### Finding the biaxial strain in the (0001) plane that gives RbScO2 (P6_3/mmc) a chosen volume per atom

We ask at which biaxial strain in the (0001) plane the volume per atom of RbScO2 (P6_3/mmc) reaches 14.13 Å³, within 0.08 Å³, and answer with PET-MAD-S 1.6 calculations in UPET. Here the calculation accepts only a few settings, namely -4.5, -3, -1.5 and 0 %.

The first run, at 0 %, gives 14.67 Å³. The last value is too high, and stretching a crystal usually gives it more volume. So we step to -3 %, where the calculation returns 13.92 Å³.

We fit a straight line to the last two runs and read off about -2.2 %. The run at -1.5 %, nearest to that, gives 14.30 Å³. The target, 14.13 Å³, lies between the results for -3 % and -1.5 %, but neither is within the tolerance. The closest is -1.5 %, with 14.30 Å³. A straight line between the two results reaches the target at about -2.2 %.